To find the biaxial strain in the (001) plane that brings the volume per atom of WP2 (Cmc2_1) to 14.341 Å³ (within 0.040 Å³), I ran a series of PET-OMAD-S calculations in UPET 0.3.1. Keep in mind that I can only compute at -2, -1, 0, +1 and +2 %.

First I tried 0 %. That gives 14.519 Å³.

At this point the value is too high. Since stretching a crystal usually gives it more volume, I moved to -2 %, which gave 14.162 Å³.

The straight line through the last two results hits the target around -1.0 %. The closest setting is -1 %, and that gives 14.340 Å³.

That falls inside the tolerance, and the search took three runs in total.